The volume per atom of crystals of space group P6_3/mmc: a targeted search

Among 11 crystals of space group P6_3/mmc, a crystal is sought whose volume per atom equals 16.29 Å³ to within 0.60 Å³. Candidates are calculated one after the other with PBEsol+D3(BJ) in the unnamed plane-wave code.

The known mean atomic masses of the candidates are listed in the table below.

```
candidate  mean atomic mass (u)
WS2                        82.7
Cu                         63.5
In2Sb                     117.1
Al                         27.0
WSe2                      113.9
Ge                         72.6
Rh                        102.9
MoS2                       53.4
BN                         12.4
MoTe2                     117.0
C                          12.0
```

The choice is guided by earlier results for crystals of space group P6_3/mmc, in which those with a higher mean atomic mass mostly also have a larger volume per atom.

The search begins with MoTe2, which gives 22.71 Å³. With the value too high, WS2 is chosen next for its lower mean atomic mass of 82.7 u. Its result is 16.48 Å³. This crystal is the one looked for, and no further candidates need to be examined.